WC calculations in SIESTA are used to find the pressure at which Ba3Ti2SnO9 (P4/mmm) has a density of 6.98 g/cm³, to within 0.03 g/cm³. Runs are limited to 0, 4, 8 and 16 GPa.

Run 1 at 0 GPa yields 6.46 g/cm³.

So far the result is too low. Because pressure raises the density, the search moves to 4 GPa. The result there is 6.61 g/cm³.

Drawing a straight line through the last two results gives about 13.9 GPa. 16 GPa is the nearest setting and yields 6.99 g/cm³.

This is within the tolerance, so the search ends.